**Finding the pressure that gives TiWO5 (Pmn2_1) a chosen band gap**

For TiWO5 (Pmn2_1), a band gap of 1.46 eV is targeted, with a tolerance of 0.02 eV. The pressure is varied, and each setting is calculated with r2SCAN+SOC in the unnamed plane-wave code. Each crystal structure had first been relaxed using r2SCAN. Runs could be carried out at 0, 5, 10 and 15 GPa and at no other setting.

The search begins at 15 GPa, which gives 1.11 eV. The first run was made at an extreme setting. Its result was too low. This left only the settings on one side as candidates. The next choice was 5 GPa, which gave 1.26 eV.

The change was in the right direction but insufficient. The search continues at 0 GPa, which yields 1.47 eV. This result lies within the tolerance, so the search ends here.